# Which thickness of a film with (110) faces gives TlBr (rock salt) the wanted band gap

Runs with HSE06@PBE in GPAW 26.7.0 determine at which thickness of a film with (110) faces the band gap of TlBr (rock salt) equals 2.907 eV, within 0.070 eV. A relaxation with PBEsol precedes these calculations and supplies the crystal structures. The search is limited to the settings 4.6, 9.3, 13.9 and 18.6 Å.

At 9.3 Å, the first calculation yields 3.429 eV.

Too high, and with only one run the right direction is unclear, so we probe 18.6 Å, which returns 2.862 eV.

With the result inside the tolerance around the target of 2.907 eV, the search finishes after two runs.